Target: a mean nearest-neighbour distance of 1.885 Å for GaN (zinc blende), within 0.001 Å, set by thickness of a film with (110) faces. Runs use LDA in VASP 6.6.1. The accessible settings are limited to 6.3, 7.9, 9.5 and 11 Å.

The first run, at 6.3 Å, gives 1.868 Å. With the first run at an extreme setting giving too low a value, the search can continue on one side only. It continues with 7.9 Å, which gives 1.884 Å. This meets the target within the tolerance, and no further runs are needed.